Which of 11 films with (100) faces has an ionisation energy of 4.175 eV, within 0.100 eV? The ionisation energy is determined for one candidate at a time with VASP using RPBE. Before these calculations, all structures were relaxed using PBE. The table below lists the band gap of each candidate, taken from earlier calculations.

```
candidate        crystal structure             film  band gap (eV)
CuBiSeO(100)                P4/nmm            4.0 Å           0.47
Si2GeC(100)                 Pmn2_1            8.6 Å           0.40
SiGeO4(100)                   Cmmm           15.3 Å           2.58
Al2O3(100)                    C2/m           11.6 Å           4.32
Pb6SeS5(100)                  C2/m            6.4 Å           0.15
SnO2(100)                 P4_2/nmc            7.2 Å           0.39
AlGa2As3(100)                 Imm2           10.2 Å           0.90
AlIn2SbAs2(100)               Imm2            8.7 Å           0.97
Al2Ga3As5(100)                Imm2            8.1 Å           1.21
Si3GeSn2(100)                 Imm2  6.2 Å, H-capped           0.95
Si5Ge(100)                   I-4m2  7.8 Å, H-capped           1.27
```

Among films with (100) faces, earlier results indicate that a larger band gap mostly goes together with a higher ionisation energy, which served as a guide in selecting the next candidate. The first candidate is AlIn2SbAs2(100), whose ionisation energy comes out as 4.785 eV. Because the last value is too high, SnO2(100) is chosen next for its smaller band gap of 0.39 eV, yielding 6.578 eV. That SnO2(100) moves the result away from the target shows the limits of the rule of thumb, since the band gap is not all that counts. As the result exceeds the target, the search turns to a crystal with a smaller band gap, namely Pb6SeS5(100) (0.15 eV), and obtains 4.222 eV. As this result meets the target within the tolerance, this crystal is the one being looked for, and the search was complete after three runs.